### Search over biaxial strain in the (001) plane for the mean nearest-neighbour distance of MgTi2O4 (spinel)

MgTi2O4 (spinel): the biaxial strain in the (001) plane that gives a mean nearest-neighbour distance of 1.9916 Å within 0.0008 Å is sought. Each run uses MACE-MPA-0 in MACE. Runs are possible only at -1, 0, +1 and +2 %.

At +2 % the result is 2.0082 Å. As stretching a crystal usually moves its atoms apart, a value that is too high calls for a step toward 0 %. That run gives 1.9979 Å. The last two runs put the target at about -1.2 % on a straight line. The closest setting, -1 %, gives 1.9914 Å. The target is met within tolerance after three runs. No further runs.